# Target volume per atom for NbS2 (P6_3/mmc): search over pressure

Task: find the pressure at which the volume per atom of NbS2 (P6_3/mmc) reaches 17.974 Å³, within 0.090 Å³. Each run calculates the volume per atom with PBE+D3(BJ) in GPAW 26.7.0. The available settings are 0, 2, 4, 6 and 8 GPa. Runs at other settings are not possible.

At 0 GPa, the first calculation gives 18.689 Å³. It is known that pressure lowers the volume per atom. As the value so far is too high, 2 GPa is chosen next and yields 18.035 Å³. This is within the tolerance, so the search ends.